The exercise asked at which shear strain between [100] and [010] the minimum direct gap of TaNbO5 (Cm) reached 3.259 eV, within 0.005 eV. Calculations with r2SCAN in GPAW were used to answer it. Calculations were limited to the settings 0, +2.25, +4.5 and +6.75 %.

A first run was made at +2.25 %. It gave 3.297 eV. Too high, but one run alone did not reveal which way to move. A run at 0 % followed and gave 3.329 eV. Drawing a straight line through the last two results, we estimated the target at about +4.9 %. We ran at +4.5 %, the nearest available setting, and obtained 3.261 eV. This fell within the tolerance, so the search was complete after three runs.